Screening crystals that contain indium for a target mean nearest-neighbour distance

To find which of 14 crystals that contain indium has a mean nearest-neighbour distance of 2.515 Å within 0.040 Å, I calculated the mean nearest-neighbour distance for one candidate at a time with PBE in VASP 6.6.1.

Here are the candidates with their mean atomic mass, which is known beforehand.

<table>
<tr><th>candidate</th><th>mean atomic mass (u)</th></tr>
<tr><td>GaIn (Aem2)</td><td>92</td></tr>
<tr><td>Zn2InAgSe4 (I-42m)</td><td>84</td></tr>
<tr><td>Cs2InAuI6 (Pmn2_1)</td><td>134</td></tr>
<tr><td>In2Ag2TeSe3 (Fmm2)</td><td>101</td></tr>
<tr><td>Y2InN3 (Immm)</td><td>56</td></tr>
<tr><td>In3Ag (P4/mmm)</td><td>113</td></tr>
<tr><td>Al3InN4 (Amm2)</td><td>31</td></tr>
<tr><td>Sc2In3N5 (R-3m)</td><td>50</td></tr>
<tr><td>Ga2In2SbP3 (Pm)</td><td>73</td></tr>
<tr><td>InB2P3 (R3)</td><td>38</td></tr>
<tr><td>Sc4InN5 (C2/m)</td><td>36</td></tr>
<tr><td>Al5InSb6 (P31m)</td><td>82</td></tr>
<tr><td>In3Cu7 (C2)</td><td>79</td></tr>
<tr><td>GaIn4As4P (Cm)</td><td>86</td></tr>
</table>

Earlier results for crystals that contain indium show that those with a higher mean atomic mass mostly have a larger mean nearest-neighbour distance. That is a useful guide when choosing the next candidate.

Starting with GaIn, the result is 2.749 Å.

We are above the target, so I chose Ga2In2SbP3, which has a lower mean atomic mass (73 u). The calculation gives 2.491 Å.

So this crystal is the one, found after two runs.